Which of 11 crystals of space group P-6m2 that contain carbon has a bulk modulus of 71.31 GPa, within 10.00 GPa? We calculated the bulk modulus for one candidate at a time with PET-OMAD-S in UPET.

Previous calculations provide the volume per atom for every candidate, listed below.

| candidate | volume per atom (Å³) |
|---|---|
| V4AsPC2 | 11.151 |
| Ti4HgPbC2 | 14.778 |
| TaNb2CN2 | 10.866 |
| Ta2NbCN2 | 10.858 |
| TaW4CN4 | 10.250 |
| Hf2Ta2CN3 | 11.221 |
| NbW2CN2 | 10.350 |
| HfNbC2 | 12.035 |
| Cd3Pb3B2C2 | 19.110 |
| Ge2PbC | 20.636 |
| TiNb4AlC2 | 14.512 |

For crystals of space group P-6m2 that contain carbon, earlier results show that a larger volume per atom mostly goes with a lower bulk modulus. The choice of candidate follows this.

The first candidate is V4AsPC2, with a bulk modulus of 210.46 GPa.

Above the target, hence a larger volume per atom: Ti4HgPbC2, with 14.778 Å³, gives 128.09 GPa.

The result is above the target, so we moved to Cd3Pb3B2C2, whose volume per atom is larger at 19.110 Å³. It gives 71.03 GPa.

So this is the one, and the search is complete after three runs.